Our goal here is a volume per atom of 15.12 Å³ for W3Mo5 (C2), within 0.04 Å³. We vary the biaxial strain in the (001) plane and calculate each setting with PBEsol in Quantum ESPRESSO. Here the calculations cover -2.4, -1.2, 0, +1.2 and +2.4 % and no other settings.

Our first try is at 0 %, and it comes out at 15.44 Å³. Right now we are too high. Here the physics helps: stretching a crystal usually gives it more volume. That points us to -2.4 %, which gives 15.04 Å³. Since -2.4 % and 0 % bracket the target, we go to -1.2 %, between the two, and get 15.24 Å³. We end up stuck between -2.4 % and -1.2 %. They are neighbours, and 15.12 Å³ lies between their results, yet neither is within the tolerance. -2.4 % comes closest with 15.04 Å³. A straight line between the two puts the target at roughly -1.9 %.